Here we look for a pressure that brings the density of NiPtSi (half-Heusler) to 11.15 g/cm³. The tolerance is 0.03 g/cm³. The runs use MACE-MPA-0 in MACE. Pick from 0, 2.5, 5 and 10 GPa. Those are the only settings we can run.

Our first setting is 0 GPa. It gives 10.55 g/cm³. The last value was too low. Since pressure raises the density, the right move is toward 2.5 GPa. The result there is 10.71 g/cm³. From the last two runs, a linear estimate puts the target at about 9.4 GPa. We take 10 GPa, the closest available. It gives 11.15 g/cm³. That falls within the tolerance. We are done after three runs.